I looked for the biaxial strain in its plane that brings the film height of GeSe (single layer) to 2.775 Å, within 0.008 Å, using LDA in GPAW and trying one setting after another. Bear in mind that the calculations can be set up at 0, +0.75, +1.5 and +2.25 % and at no other settings.

My starting point was 0 %, and the result there was 2.884 Å. Because the run at the end of the range already gave too high a value, the remaining candidates all lay on one side of it. Of those, +0.75 % was next, and it gave 2.830 Å. From a linear estimate based on the last two runs, the target should lie near +1.51 %, so I went to the nearest available setting, +1.5 %, and got 2.777 Å. Since this lies within the tolerance, the search was complete after three runs.